The target is a density of states near the Fermi level of 0.30 states/eV per atom, within 0.04 states/eV per atom. There are 13 crystals that contain nickel to choose from. Candidates are calculated one by one, using PBEsol in Quantum ESPRESSO 7.5. We start from known values. Earlier calculations give the mean nearest-neighbour distance of all candidates, listed here.

```
candidate           mean nearest-neighbour distance (Å)
Mn2CoNi (P2/m)                                   2.4177
Fe2CoNi3Pt2 (Pmmm)                               2.5490
YNi2GeB2 (I4/mmm)                                2.1498
Mn3NiP (P4/mmm)                                  2.2430
Al4Ni3Cu2Ru (P3m1)                               2.3892
Ni2AgAu (P2/m)                                   2.6492
TiNiWMo (F-43m)                                  2.6450
Fe2Ni3Pt3 (Pmmm)                                 2.5571
CdNi2Si (P6_3/mmc)                               2.4033
NiPdSi2 (P2_1)                                   2.3990
Al4Ni3 (R-3m)                                    2.4301
Co2NiSi6 (I4/mmm)                                2.2920
InNi3 (Pmmm)                                     2.4792
```

Earlier results for crystals that contain nickel show a trend. Those with a larger mean nearest-neighbour distance mostly have a higher density of states near the Fermi level. This guides the choice.

1. The first calculation is for InNi3. It gives a density of states near the Fermi level of 1.06 states/eV per atom.
2. The value is too high. The next crystal, Mn3NiP, has a smaller mean nearest-neighbour distance: 2.2430 Å. It gives 0.90 states/eV per atom.
3. This lies above the target. A smaller mean nearest-neighbour distance should help. YNi2GeB2 is taken next, with a mean nearest-neighbour distance of 2.1498 Å. The result is 0.34 states/eV per atom.

This crystal meets the target of 0.30 states/eV per atom. The search is complete.